The task is to pick out, from 10 crystals of space group I-42m that contain tellurium, a crystal whose minimum direct gap is 1.28 eV within 0.07 eV. Candidates are run one after another with HSE06 in VASP. Table of formation energies for the candidates, taken from earlier calculations:

```
candidate   formation energy (eV/atom)
LiAlCd2Te4                     −0.7214
MgAg2GeTe4                     −0.3687
AlCd2AgTe4                     −0.5427
Mg2AlCuTe4                     −0.7556
AlCd2CuTe4                     −0.5377
NaAlCd2Te4                     −0.6903
AlCd2AuTe4                     −0.4944
GaAgHg2Te4                     −0.3381
CdAg2GeTe4                     −0.2670
NbCu3Te4                       −0.2076
```

Within crystals of space group I-42m that contain tellurium, earlier results suggest that a higher formation energy mostly means a smaller minimum direct gap. Candidates picked with that in mind.

For Mg2AlCuTe4, taken first, the calculated minimum direct gap is 2.52 eV.

The value is too high, so the next pick has a higher formation energy. MgAg2GeTe4, with −0.3687 eV/atom, gives 0.82 eV.

From a linear estimate the target should lie at a formation energy of about −0.4734 eV/atom. The nearest candidate still untried is AlCd2AuTe4, at −0.4944 eV/atom, which gives 1.27 eV.

Match found: this is the crystal that was looked for. Search closed.